Target: a density of states near the Fermi level of 1.09 states/eV per atom, within 0.05 states/eV per atom. Candidates: 11 crystals that contain rhodium. Method: WC in FLEUR, one crystal per run. The structures used here were first relaxed with PBEsol. The tabulated values were then calculated on those fixed structures.

The mean atomic mass is already known for every candidate and is listed below.

```
candidate	structure	mean atomic mass (u)
RhO2	rutile	45
YRh5	P6/mmm	101
Pt2RhIr	P3m1	171
AlCoRh	P3m1	63
LiAl2Rh	Heusler	41
NiRhRu	I4mm	88
CdRh2Sn	Heusler	109
PtRh2	R32	134
Ni4Rh	R-3m	68
RhRu	P-3m1	102
Al4Rh3	Cm	60
```

Among crystals that contain rhodium, a higher mean atomic mass has mostly gone with a higher density of states near the Fermi level in earlier results, and this guides which candidate to try next.

First up is Al4Rh3, with a calculated density of states near the Fermi level of 0.37 states/eV per atom.

Too low. We move to a crystal with a higher mean atomic mass, namely CdRh2Sn (109 u), which gives 0.61 states/eV per atom.

Since the value is too low, the next choice is PtRh2, whose mean atomic mass of 134 u is higher. It yields 1.97 states/eV per atom.

Where this leaves us: the wanted crystal should have a mean atomic mass no lower than 109 u and no higher than 134 u. No candidate left untried meets that condition, so the search is closed after three runs. The best result was 0.61 states/eV per atom, obtained for CdRh2Sn.